Question: at which strain along [001] under uniaxial stress does the density of ZrO2 (P2_1/c) reach 5.93 g/cm³, within 0.01 g/cm³? We answer it with calculations using LDA in VASP. The available settings are -2, -1, 0, +1 and +2 %. There are no runs at any other setting.

First run, at 0 %: 5.99 g/cm³. We know that stretching a crystal usually lowers its density. With the current value too high, that points to +2 %, and the run there gives 5.92 g/cm³. That is within the tolerance, so the search stops here. Exactly 5.93 g/cm³ lies at about +1.71 %, interpolated between runs.